For MoC (WC type), we search for the strain along [11-20] under uniaxial stress that brings the density to 8.74 g/cm³, within 0.01 g/cm³. Each run uses PBEsol in ABINIT. Only the settings -1.5, -0.75, 0, +0.75 and +1.5 % are available for a run, and the search stays within them.

A first run at 0 % returns 8.81 g/cm³.

The current result is too high. Since stretching a crystal usually lowers its density, the next run moves to +1.5 %, which gives 8.74 g/cm³.

This meets the target of 8.74 g/cm³ within the tolerance, after two runs in total.